Finding the biaxial strain in its plane that gives MgZnSn6O8 (single layer) the film height we want

This example shows how to search for the biaxial strain in its plane that brings the film height of MgZnSn6O8 (single layer) to 2.419 Å, within 0.008 Å. Each run is a PBEsol calculation in VASP 6.6.1. Only the following settings are available for the runs: 0, +1, +2 and +4 %.

Starting at +1 %, we obtain 2.374 Å. We are below the target, and we cannot tell from one result which way to go. A run at +2 % gives 2.336 Å. A straight line through the last two runs reaches the target at about -0.2 %. The nearest setting available is 0 %, which gives 2.414 Å. The result is close enough to the target value of 2.419 Å, so no further runs are needed.